Selecting a crystal from crystals of space group P-6m2 that contain phosphorus by its density of states near the Fermi level

The aim of this numerical experiment is to find, among 11 crystals of space group P-6m2 that contain phosphorus, one whose density of states near the Fermi level is 0.16 states/eV per atom within 0.02 states/eV per atom. The density of states near the Fermi level is calculated with PBEsol in GPAW 26.7.0, one candidate at a time.

The following table lists the mean nearest-neighbour distance of each candidate, as known from earlier calculations.

| candidate | mean nearest-neighbour distance (Å) |
|---|---|
| Nb4P2O | 2.254 |
| Co2SbP | 2.362 |
| Y2AlP3 | 2.709 |
| Ca2Cu2AsP | 2.580 |
| Mn2AsP | 2.368 |
| Sc2AlP3 | 2.600 |
| NbVPC | 2.211 |
| TaNbP2 | 2.521 |
| Y2TlP3 | 2.801 |
| Cd2Cu2AsP | 2.520 |
| Ba2Hf2P3I3 | 2.882 |

In earlier results for crystals of space group P-6m2 that contain phosphorus, those with a larger mean nearest-neighbour distance have mostly shown a lower density of states near the Fermi level, and the selection of candidates relies on this. We begin with Nb4P2O, and the calculation gives 0.46 states/eV per atom. The result is above the target, so we continue with Ca2Cu2AsP, a candidate with a larger mean nearest-neighbour distance (2.580 Å), and obtain 0.15 states/eV per atom. That agrees with the target of 0.16 states/eV per atom closely enough, so this is the crystal in question, and the search stops.